# Exercise: choosing from crystals that contain silver by density

We searched among 12 crystals that contain silver for one with a density of 10.004 g/cm³, within 0.200 g/cm³, calculating the density of one candidate at a time with LDA in VASP 6.6.1. The mean atomic mass of each candidate was already known and was listed in the table below.

| candidate | structure | mean atomic mass (u) |
|---|---|---|
| LiAg2Au | I4/mmm | 104.9 |
| Mg2Cu3Ag | R-3m | 57.9 |
| NaAgSe | P4/nmm | 69.9 |
| AgPtW3Mo3 | Pmmm | 142.8 |
| NiCuAgSn | F-43m | 87.2 |
| LiAgF2 | I4_1/amd | 38.2 |
| Al4CoNi2Ag | P4/mmm | 49.0 |
| In2AgSn | Cmmm | 114.1 |
| Ti3AgS3 | P6_3/mmc | 49.7 |
| AlAgGe | half-Heusler | 69.2 |
| Al2GaAg3Se6 | C2 | 76.8 |
| GaAgO2 | P3m1 | 52.4 |

For crystals that contain silver, earlier results indicated that a higher mean atomic mass mostly went with a higher density. We used this to choose among the candidates.

The search started with GaAgO2. Its density was 6.857 g/cm³.

The last value fell short of the target, so Al2GaAg3Se6, with its higher mean atomic mass of 76.8 u, was calculated next, giving 5.428 g/cm³.

The result for Al2GaAg3Se6 moved away from the target, against the rule of thumb, so mean atomic mass was not all that counted. The search went on. Since the value was below the target, the search moved to a higher mean atomic mass with LiAg2Au, at 104.9 u, which gave 11.316 g/cm³.

Treating the last two results as lying on a straight line suggested a mean atomic mass of about 98.6 u, so NiCuAgSn, with 87.2 u, was calculated next, yielding 10.076 g/cm³.

This crystal fell within the tolerance, so the search was complete after four runs.